The workflow varies the share of Mo replaced by Ag for MoP2 (Cmc2_1). It stops when the calculated density of states near the Fermi level is within 0.01 states/eV per atom of 0.30 states/eV per atom. All runs use PBEsol in the unnamed plane-wave code. Calculations are restricted to the settings 0, 8.33, 12.5 and 25 %.

The search starts at 25 %. The result is 0.33 states/eV per atom. An extreme setting was used first. Its result is too high. This leaves the settings on one side only. The workflow selects 8.33 % from them and obtains 0.23 states/eV per atom.

Since the target lies between the values at 8.33 % and 25 %, the search narrows to that range. The next setting is 12.5 %. It gives 0.28 states/eV per atom. The target of 0.30 states/eV per atom lies between the results for 12.5 % and 25 %. These two settings are neighbours in the available range. Neither result is within the tolerance. The closest is 12.5 %, with 0.28 states/eV per atom. A straight line between the two results reaches the target at about 17.5 %.